Target mean nearest-neighbour distance for AlP (zinc blende): scan of biaxial strain in the (001) plane

Which biaxial strain in the (001) plane gives AlP (zinc blende) a mean nearest-neighbour distance of 2.386 Å within 0.002 Å? Runs with GFN1-xTB in tblite answer this. Calculations can be run at -4.5, -3, -1.5 and 0 % and at no other settings.

At 0 %: 2.408 Å. -1.5 % comes next, because the value is too high and stretching a crystal usually moves its atoms apart. It yields 2.396 Å. A straight line through the last two results points to about -2.7 %. The nearest setting, -3 %, gives 2.385 Å. That matches 2.386 Å within tolerance, and the search stops here, after three runs.